For Fe2CoNi (P4/mmm), which biaxial strain in the (001) plane gives a volume per atom of 11.524 Å³, within 0.008 Å³? Each run is an EAM calculation in LAMMPS 22 Jul 2025. Only the following settings are available: -2, -1, 0, +1 and +2 %.

A first calculation at 0 % yields 11.452 Å³.

Because stretching a crystal usually gives it more volume and the current value is too low, the next setting to try is +1 %. This yields 11.488 Å³.

The last two runs define a straight line. It hits the target near +2.0 %. The run at +2 %, the nearest setting, gives 11.519 Å³.

That meets the tolerance, and the search stops after three runs.